We search 16 crystals that contain palladium for a mean nearest-neighbour distance of 2.7678 Å, with a tolerance of 0.0300 Å. Candidates are calculated one by one using r2SCAN in the unnamed plane-wave code.

For guidance we use the mean atomic mass, which is known for all candidates:

| candidate | structure | mean atomic mass (u) |
|---|---|---|
| PdRuO2 | R-3m | 59.87 |
| Pd2Si | antifluorite | 80.31 |
| BaPdS3 | P6_3/mmc | 67.99 |
| AuPd | CsCl type | 151.69 |
| InAuPd2 | P3m1 | 131.16 |
| Pd4W | I4/m | 121.90 |
| InPd4Sn2Sb | I4/mmm | 112.46 |
| Ti4Ni3PdSi4 | Pm | 48.86 |
| Ni5Pd3Si2Ge6 | Pm | 69.04 |
| Mn4Co3Pd | P4/mmm | 62.87 |
| TiPd2 | I4/mmm | 86.90 |
| In2NiPd | C2/m | 98.69 |
| CuPdSi4 | R-3m | 47.05 |
| Zr2PdSb3 | P-4m2 | 109.02 |
| Li2PdO2 | Immm | 30.46 |
| Pd3Sn | Cu3Au type | 109.49 |

Among crystals that contain palladium, a higher mean atomic mass has mostly gone with a larger mean nearest-neighbour distance in earlier results. The search uses this to choose candidates. The search begins with Pd4W, which gives 2.7133 Å. Since the value is below the target, the next choice is InAuPd2, whose mean atomic mass is higher at 131.16 u. The result is 2.7515 Å. The result matches the target of 2.7678 Å, so this is the crystal sought. The search ends after two runs.